Calculations with PBE in CP2K are used to find out at which biaxial strain in the (001) plane the effective electron mass of SrTiO3 (I4/mcm) equals 0.64 mₑ, to within 0.01 mₑ. Runs are available only at the following settings: -3.6, -2.4, -1.2 and 0 %.

A first run is made at −1.2 %. It gives 0.61 mₑ. This is below the target, and a single run does not show which way to move, so a second run is made at −2.4 %. It gives 0.64 mₑ. At −2.4 % the value is 0.64 mₑ, which is within the tolerance. The search is complete after two runs.